The search is for a crystal among 17 crystals that contain cobalt whose volume per atom is 14.7 Å³, within 0.3 Å³. Candidates are calculated one at a time with PET-OMat-S in UPET. The mean atomic mass of each candidate is already known and is listed below.

| candidate | structure | mean atomic mass (u) |
|---|---|---|
| Fe5Co4Ni | P4/mmm | 57.4 |
| CoPd3Te2Se2 | P3m1 | 98.9 |
| LaCoAsO | P4/nmm | 72.2 |
| TiVCoSi2 | I-4m2 | 42.8 |
| CoNi2 | CdI2 type | 58.8 |
| CoCu2Ag3 | P4mm | 84.9 |
| NbCoO4 | Cmmm | 36.0 |
| MgCdCo2O4 | P3m1 | 39.8 |
| Co2Ge | P6_3/mmc | 63.5 |
| TiNbCo4 | F-43m | 62.8 |
| Ga3CoCu | P3m1 | 66.3 |
| CoNiCu | Imm2 | 60.4 |
| In2CoAuSn6 | C2 | 119.8 |
| CoNi4Si10 | R-3m | 38.3 |
| Co2PdPt | Pmmm | 104.8 |
| MnCoB2 | I-4m2 | 33.9 |
| AlCo6W | P-6m2 | 70.6 |

For crystals that contain cobalt, previous results indicate that the volume per atom is mostly larger where the mean atomic mass is higher. The search uses this to select candidates.

For LaCoAsO, the first candidate, the calculated volume per atom is 17.2 Å³. To bring the value down, a crystal with a lower mean atomic mass is needed. CoNi2, with 58.8 u, gives 10.8 Å³. A linear estimate from the last two results places the target near a mean atomic mass of 67.0 u. The closest remaining candidate is Ga3CoCu, at 66.3 u, which yields 14.5 Å³. It is thus the crystal that was looked for.